### Tuning the volume per atom of SrMn2As2 (P-3m1) by adjusting the biaxial strain in the (0001) plane

For SrMn2As2 (P-3m1), the aim is a volume per atom of 20.14 Å³ within 0.06 Å³. The biaxial strain in the (0001) plane is varied, and each setting is calculated with PBEsol in Quantum ESPRESSO. We were able to run the calculations at -2, -1, 0, +1 and +2 %, and at no other settings.

At 0 %, the starting point, the result is 19.71 Å³. Because stretching a crystal usually gives it more volume, a result that is too low tells us which side of the range to try next. We therefore choose +1 % and obtain 19.99 Å³. Based on a linear estimate through the last two runs, the target should lie at about +1.5 %. At +2 %, the nearest available setting, the result is 20.28 Å³. Between +1 % and +2 % the result passes the target of 20.14 Å³, but neither of these neighbouring settings lands within the tolerance. The best available result is 20.28 Å³, from +2 %. Linear interpolation places the target at roughly +1.5 %.